The task is to find which of 12 crystals of space group C2 has a volume per atom of 12.98 Å³, within 0.60 Å³. The volume per atom is calculated for one candidate at a time with PBEsol in VASP.

The table below lists the mean atomic mass of each candidate, which is already known.

<table>
<tr><th>candidate</th><th>mean atomic mass (u)</th></tr>
<tr><td>TaInAs</td><td>124</td></tr>
<tr><td>K2Ag2SiGeO6</td><td>41</td></tr>
<tr><td>Si2GeSnO8</td><td>31</td></tr>
<tr><td>AlGaCu2Se2O2</td><td>52</td></tr>
<tr><td>Cd2Sn2BiSb3</td><td>130</td></tr>
<tr><td>V2ZnO6</td><td>29</td></tr>
<tr><td>V2AgBiO7</td><td>48</td></tr>
<tr><td>LaYNb2O8</td><td>45</td></tr>
<tr><td>ZrTiNb4N6</td><td>50</td></tr>
<tr><td>ZnGa2Te2Se2</td><td>88</td></tr>
<tr><td>CdAg2SiSe2S2</td><td>72</td></tr>
<tr><td>SiGeSn2Se4S4</td><td>65</td></tr>
</table>

Earlier results for crystals of space group C2 show that those with a higher mean atomic mass mostly have a larger volume per atom. This guides which candidate to try next.

The search begins with CdAg2SiSe2S2, whose volume per atom is 23.14 Å³. The result is above the target. We move to a crystal with a lower mean atomic mass, V2ZnO6 at 29 u, and obtain 13.07 Å³. Since this matches 12.98 Å³ within the tolerance, the search ends with this crystal.